For ZnGeP2 (I-42d), the volume per atom depends on the biaxial strain in the (001) plane. Runs with PET-OMat-S+D3(BJ) in UPET 0.3.1 are used to find where it equals 19.511 Å³, within 0.020 Å³. Calculations can be run only at the settings -1.5, -1, -0.5 and 0 %.

We begin at 0 %. The result is 19.727 Å³.

The value so far is too high. It is known that stretching a crystal usually gives it more volume. The next setting is therefore -1 %, on the side this points to. It gives 19.519 Å³.

This lies within the tolerance. The search ends here.